The question addressed was at which pressure the density of Ba2ZrSnO6 (P4/mmm) attains 6.472 g/cm³, within 0.020 g/cm³. It was answered by PBE calculations performed with VASP 6.6.1. Calculations can be performed only at the following settings: 0, 3, 6 and 12 GPa.

The search was started at 6 GPa. The result was 6.713 g/cm³. A value that is too high has been obtained up to this point. Since pressure raises the density, the setting 3 GPa is selected next, and the result is 6.591 g/cm³.

The last two results, joined by a straight line, place the target at about 0.1 GPa. At 0 GPa, the nearest setting available, 6.460 g/cm³ was obtained. The tolerance is met, and the search is concluded with three runs in total.

A record of the runs, in the order in which they were made, is given below.

```
pressure (GPa)  density (g/cm³)
6                         6.713
3                         6.591
0                         6.460
```